### Search for the biaxial strain in the (11-20) plane at which ZnS (wurtzite) reaches a given minimum optical phonon frequency

Task: find the biaxial strain in the (11-20) plane at which the minimum optical phonon frequency of ZnS (wurtzite) reaches 75 cm⁻¹, within 1 cm⁻¹. Each run calculates the minimum optical phonon frequency with PBEsol in VASP. The available settings are -3, -1.5, 0, +1.5 and +3 %. Runs at other settings are not possible.

A first run at 0 % yields 69 cm⁻¹.
To find the direction from a result that is too low, a second run is made at +1.5 %, giving 72 cm⁻¹.
From a straight line through the last two results, the target lies near +3.0 %. At +3 %, the closest available setting, the result is 75 cm⁻¹.
With this result inside the tolerance, the search for 75 cm⁻¹ is complete.